We search for the biaxial strain in the (001) plane that brings the volume per atom of NbP (I4_1md) to 15.90 Å³, with a tolerance of 0.04 Å³. Each run uses MACE-MPA-0 in MACE 0.3.16. The choice of settings is limited to -2, -1, 0, +1 and +2 %.

Starting at 0 % gives 15.54 Å³. So far the result is too low. We know that stretching a crystal usually gives it more volume. This points to +1 % as the next setting, which gives 15.72 Å³. Fitting a straight line to the last two results puts the target near +2.0 %. The run at +2 %, the nearest setting, gives 15.92 Å³. The result lies within the tolerance, and the target of 15.90 Å³ is met after three runs.